Our goal is a formation energy of −0.709 eV/atom, within 0.050 eV/atom, among 14 crystals that contain niobium. We compute the formation energy of one candidate after another with r2SCAN in GPAW. The table lists the mean nearest-neighbour distance of every candidate, taken from earlier calculations.

```
candidate           mean nearest-neighbour distance (Å)
NbCrN (P4/nmm)                                    2.076
BaSrNb2O6 (P4/mmm)                                2.189
Ta5NbN6 (Cm)                                      2.080
TaNbAsP (Cm)                                      2.559
NbVN2 (Pmm2)                                      2.134
Nb6InPb (Pm-3)                                    2.733
TaNbP2 (R-3m)                                     2.525
NbAl3Mo4 (P4/mmm)                                 2.636
Ta5NbN3 (Cm)                                      2.148
NbS (P6_3/mmc)                                    2.401
Ta3NbCN3 (Cm)                                     2.006
NbVSiC (R3m)                                      2.221
ZrNbWC3 (P3m1)                                    2.232
NbPt (Pmma)                                       2.787
```

Earlier results on crystals that contain niobium point to a trend: where the mean nearest-neighbour distance is larger, the formation energy is mostly higher. This trend guides the choice.

We start with NbAl3Mo4, whose formation energy comes out at −0.085 eV/atom.

Too high. A smaller mean nearest-neighbour distance should help, so we try TaNbP2 (2.525 Å) and get −0.608 eV/atom.

Since the value lies above the target, we move to a smaller mean nearest-neighbour distance and take NbS, at 2.401 Å. It yields −0.633 eV/atom.

The last two results, on a straight line, place the target at a mean nearest-neighbour distance near 2.024 Å. Ta3NbCN3 lies closest with 2.006 Å and gives −0.713 eV/atom.

So this is the crystal we want. The search takes four runs in total.